### Screening crystals of two elements for a prescribed maximum zone-centre phonon frequency without LO shift

The question to be answered is which of 12 crystals of two elements has a maximum zone-centre phonon frequency without LO shift of 138.7 cm⁻¹, within 20.0 cm⁻¹. The maximum zone-centre phonon frequency without LO shift is calculated for one candidate at a time with r2SCAN+rVV10 in VASP 6.6.1.

The following values of the volume per atom are available from earlier calculations.

| candidate | volume per atom (Å³) |
|---|---|
| InS (R-3m) | 26.44 |
| TaC (rock salt) | 11.11 |
| NiBr2 (R-3m) | 23.39 |
| MgI2 (CdI2 type) | 34.34 |
| TaS2 (CdI2 type) | 19.48 |
| CO (P2_13) | 19.20 |
| BSb (P-6m2) | 23.26 |
| SnS (P4/nmm) | 25.32 |
| NiTe2 (CdI2 type) | 22.67 |
| CuI (P4/nmm) | 26.18 |
| FeCl2 (R-3m) | 20.57 |
| CoSi2 (fluorite) | 12.45 |

Earlier results for crystals of two elements show that those with a larger volume per atom mostly have a lower maximum zone-centre phonon frequency without LO shift. This is used to guide the choice of the next candidate. FeCl2 is calculated first. The result is 278.1 cm⁻¹. A value above the target calls for a crystal with a larger volume per atom. The choice falls on NiTe2 (22.67 Å³), which yields 224.7 cm⁻¹. The linear estimate from the last two results is a volume per atom of about 26.05 Å³. Since CuI, at 26.18 Å³, is the closest candidate remaining, it is calculated next, giving 148.1 cm⁻¹. Since the target of 138.7 cm⁻¹ is met within the tolerance, this crystal is taken as the answer.